To find which of 11 crystals of space group Amm2 has a formation energy within 0.02 eV/atom of -0.47 eV/atom, I calculated the candidates in turn with PBE, using CP2K. Here are the candidates with their mean atomic mass, which I had beforehand:

| candidate | mean atomic mass (u) |
|---|---|
| TiWSi4 | 57 |
| Ta2CoCu | 121 |
| Zr2In3Au3 | 140 |
| AlGa3AsP3 | 50 |
| Ba3Mg2Zr3Sb10 | 108 |
| ZrMoSi3Ge | 57 |
| KTiSn2O6 | 42 |
| Hf2In3Au3 | 162 |
| Ni2Pd2Pt2Si3 | 89 |
| NiWSi | 90 |
| Ti2In3Au3 | 129 |

From what we already know about crystals of space group Amm2, a higher formation energy usually comes with a higher mean atomic mass. That guided the next pick.

I began with Hf2In3Au3 and found a formation energy of -0.23 eV/atom. Too high. Next I took Zr2In3Au3, whose mean atomic mass is lower (140 u), and got -0.33 eV/atom. A linear estimate from the two latest results gives a mean atomic mass near 109 u. I picked Ba3Mg2Zr3Sb10, whose mean atomic mass of 108 u is closest, and found -0.47 eV/atom. That makes this the crystal I was after, matching -0.47 eV/atom closely enough.